**Which strain along [0001] under uniaxial stress gives TeSeO6 (R-3) the wanted minimum direct gap**

At which strain along [0001] under uniaxial stress does TeSeO6 (R-3) have a minimum direct gap of 1.344 eV, within 0.010 eV? The calculations below, done with AM05 in VASP, answer this. These values rest on structures relaxed with r2SCAN. The available settings for runs are -1.2, 0, +1.2 and +2.4 %, and no others.

Run one, at +1.2 %: 1.157 eV.
Too low. One point does not tell which way to move, so the next run is at 0 % and gives 1.252 eV.
A straight line through the last two runs reaches the target at about -1.2 %. The nearest available setting is -1.2 %, which gives 1.338 eV.
This lies within the tolerance of the target, which ends the search.